A value of the biaxial strain in the (001) plane is sought for which TaNbO5 (P2_1/m) has a minimum direct gap of 1.74 eV, within 0.03 eV. The minimum direct gap is calculated with PBEsol using VASP. Runs are limited to the following settings: 0, +1.2, +2.4 and +3.6 %.

At 0 %, a value of 2.13 eV is obtained. At the outermost setting used in the first run, the value came out too high, which leaves only the settings on one side. Of these, +2.4 % is taken next and gives 1.80 eV. The direction is correct, but a larger step is needed. At +3.6 %, a value of 1.65 eV is found. A setting that meets the tolerance is not found. The target, 1.74 eV, is bracketed by the results for the neighbouring settings +2.4 % and +3.6 %. The closer of these is +2.4 %, which gives 1.80 eV. An estimate of about +2.9 % for the setting that would reach the target is obtained by linear interpolation.